At which biaxial strain in its plane does the mean nearest-neighbour distance of FeI2 (single layer) come to 2.8443 Å, within 0.0030 Å? We answer this with PBE calculations in GPAW. Calculations are available only at -2.4, -1.2, 0, +1.2 and +2.4 %.

The calculation at 0 %, the starting point, gives 2.8327 Å. The value so far is too low. Since stretching a crystal usually moves its atoms apart, the next run used +1.2 %, which gave 2.8455 Å. This result lies within the tolerance, which ends the search after two runs.